Out of 11 crystals that contain selenium, the aim was to find one with a band gap of 2.8 eV, allowing 0.1 eV. Candidates were calculated one after another with LAK in VASP. Before these calculations, the crystal structures had been relaxed with LDA. The table below listed the candidates with their mean atomic mass, which was known before the search began.

```
candidate   structure  mean atomic mass (u)
Rb4WSeO6           P3                    58
Ag2Se            Cmcm                    98
GeSe2            Fdd2                    77
Ge4Te2SeS        C2/m                    82
Cs3RbWSeO6         P3                    70
CsHgSbSe3      Cmc2_1                   115
CrPdSeO            Cm                    63
SiSe2            Fdd2                    62
Sn4SeS7           R3m                    65
Na2Bi2Se3S       Imm2                    92
Zn2TeSe          P3m1                    84
```

Among crystals that contain selenium, earlier results showed that the band gap was mostly smaller where the mean atomic mass was higher. The search followed this trend.

The first candidate was CrPdSeO, whose band gap came out as 0.0 eV. The value lay below the target, so the search moved to a lower mean atomic mass. For Rb4WSeO6, with 58 u, the calculation gave 3.0 eV. Treating the last two results as lying on a straight line suggested a mean atomic mass of about 58 u, so SiSe2, with 62 u, was calculated next, yielding 2.8 eV. This crystal fell within the tolerance, so the search was complete after three runs.